## Search over biaxial strain in the (0001) plane for a specified band gap of Bi2Te3 (R-3m)

At what biaxial strain in the (0001) plane does Bi2Te3 (R-3m) have a band gap of 0.32 eV, within 0.01 eV? This is determined by calculation, using PBE+D3(BJ) in Quantum ESPRESSO. For this study, calculations are possible at -2.25, -1.5, -0.75 and 0 % and at no other setting.

The first run, at 0 %, gives 0.23 eV. The first result, taken at the end of the range, falls short of the target. That leaves settings on one side only, and -0.75 % is tried next, giving 0.28 eV.

Drawing a straight line through the two most recent results puts the target near -1.35 %. At -1.5 %, the closest available setting, the result is 0.32 eV. The result is within tolerance of the target of 0.32 eV, and the search closes here.